On the biaxial strain in the (100) plane at which NiPtIr2Si4 (Pm) attains a set mean nearest-neighbour distance

The search concerns NiPtIr2Si4 (Pm): which biaxial strain in the (100) plane gives a mean nearest-neighbour distance of 2.384 Å, within 0.001 Å? It is carried out with SevenNet-0 in SevenNet 0.13.0. Only the settings -1.2, 0, +1.2 and +2.4 % can be used for runs.

A first run at +2.4 % gives 2.408 Å.

So far the result is too high. It is known that stretching a crystal usually moves its atoms apart. The next setting was therefore +1.2 %, which gave 2.400 Å.

A linear estimate from the last two runs puts the target near -1.2 %. The closest setting available is -1.2 %, which gives 2.384 Å.

The target of 2.384 Å is met within the tolerance. The search is complete after three runs.